Finding the pressure that gives InGeBiTe4 (I-4m2) a chosen mean nearest-neighbour distance

This protocol describes a search for the pressure at which the mean nearest-neighbour distance of InGeBiTe4 (I-4m2) equals 2.916 Å within 0.004 Å. All runs use PBE in GPAW. For this question, only the settings 0, 2, 4, 6 and 8 GPa are open to us in the runs.

We begin with 6 GPa, which yields 2.881 Å. Known from physics: pressure usually brings the atoms closer together. With the current value too low, the search moves to 2 GPa and obtains 2.918 Å. That is close enough to the target, and no further run is needed.